This search looked for the number of layers that brought the electron affinity of ZnCl2 (P4_2/nmc) to 3.613 eV, within 0.020 eV, using PBE+D3 calculations in ABINIT. The crystal structures had been relaxed with PBE+D3(BJ) before these calculations. No runs were possible at settings other than 1, 2, 3 and 5 layers.

The starting point was 1 layer, where the value came out as 3.420 eV. The value from the first run, made at the edge of the available settings, was too low. This left settings on one side only. 3 layers came next and gave 3.704 eV. The target lay between the results at 1 layer and 3 layers, so the next run was at 2 layers, between them. It gave 3.623 eV. This met the target within the tolerance. In all, three runs were made.